## Screening point defects in crystals that contain oxygen for a target maximum gap near the Fermi level

The question is which of 10 point defects in crystals that contain oxygen has a maximum gap near the Fermi level of 1.830 eV, within 0.050 eV. The maximum gap near the Fermi level is calculated with PBEsol+D3 in SIESTA, one candidate after the other. The table lists the change in volume per atom of each candidate from earlier calculations.

```
candidate  crystal structure                                                             defect  change in volume (%)
AlInCdO4                Imma                                         Ga-doped, cell of 28 atoms                 -1.24
LiO                 P6_3/mmc                                          K-doped, cell of 32 atoms                 10.43
MgZnO2                Pmn2_1                    12.5% Al, +2% biaxial strain in the (001) plane                  0.56
Ba2PbO4               I4/mmm                                                              5% Cl                  5.24
SrCaAu4O8                I-4                                                           12.5% Cl                  7.14
ZnO                 wurtzite                                                              25% N                 -0.69
Si2GeSnO8               Cmm2                                                            6.25% H                  1.58
Bi2SeO2               I4/mmm                                                             10% Ga                 -1.26
SiO2                   I-42d  Al-doped, +1% biaxial strain in the (001) plane, cell of 24 atoms                  3.54
MgZn4O5                I-4m2                                                             25% Al                  0.49
```

The choice follows a trend seen in earlier results for point defects in crystals that contain oxygen. When the change in volume per atom is larger, the maximum gap near the Fermi level is mostly larger too.

1. Candidate 1 is SrCaAu4O8 with 12.5% Cl, with a result of 1.019 eV.
2. Below the target, so we move to a larger change in volume per atom. K-doped LiO has 10.43 % and gives 1.863 eV.

The target is met by K-doped LiO, with 1.863 eV, after two runs.